Which of 11 crystals that contain magnesium has a minimum direct gap of 3.4 eV, within 0.1 eV? We answer this by calculating candidates one by one with SCAN in GPAW 26.7.0.

The following table gives the known mean atomic mass for every candidate.

\begin{tabular}{lr}
\hline
candidate & mean atomic mass (u) \\
\hline
MgSe (rock salt) & 51.64 \\
Mg2CdAs2 (P-3m1) & 62.17 \\
Mg3TeSe2 (I-4m2) & 59.74 \\
SrMg2As2 (P-3m1) & 57.21 \\
MgZrTlIr (F-43m) & 128.03 \\
Mg2FeH6 (Fm-3m) & 12.28 \\
MgS (rock salt) & 28.18 \\
MgPb2SeS2 (I4/mmm) & 96.97 \\
Mg2Si (antifluorite) & 25.56 \\
MgO (zinc blende) & 20.15 \\
MgO (rock salt) & 20.15 \\
\hline
\end{tabular}

Since earlier results for crystals that contain magnesium show that a higher mean atomic mass mostly goes with a smaller minimum direct gap, this trend serves as a guide in the search.

A first calculation for MgO (rock salt) yields a minimum direct gap of 5.7 eV. The result is too high. Following the rule of thumb, we pick Mg2CdAs2, which has a higher mean atomic mass of 62.17 u, and obtain 0.8 eV. The last two results, taken along a straight line, point to a mean atomic mass of about 39.87 u. Among those left, MgS with 28.18 u is nearest, and it gives 4.7 eV. From a linear estimate based on the last two candidates, a mean atomic mass of about 39.51 u should meet the target. The nearest remaining crystal is MgSe, with 51.64 u, and its result is 3.4 eV. This crystal is the one we were looking for, found after four runs.